# Strain along [0001] under uniaxial stress and the volume per atom of Ga2PN (P3m1)

The goal is the strain along [0001] under uniaxial stress at which Ga2PN (P3m1) has a volume per atom of 15.737 Å³, to within 0.020 Å³. Runs use PBEsol in the unnamed code. Runs are only possible at the settings -1.2, 0, +1.2 and +2.4 %.

A first run at +1.2 % yields 15.621 Å³. So far the result is too low. It is known that stretching a crystal usually gives it more volume, so +2.4 % is the next setting to try. It gives 15.726 Å³. This matches the target of 15.737 Å³ within tolerance. The search stops after two runs.